The mean nearest-neighbour distance of Si3C (P-4m2) is to be brought to 2.007 Å, within 0.002 Å, by choice of the pressure. Runs at several settings are calculated with PET-OMAD-S in UPET. No settings other than 0, 3, 6 and 9 GPa are accessible for the runs.

The first run is made at 3 GPa, and 2.035 Å is obtained. Because pressure usually brings the atoms closer together, a value that is too high indicates on which side the next setting should lie. The setting 6 GPa was taken and yielded 2.020 Å. A straight line through the last two runs reaches the target at about 8.6 GPa. The nearest available setting, 9 GPa, gives 2.006 Å. With this, the target of 2.007 Å is met within the tolerance, and the search is ended.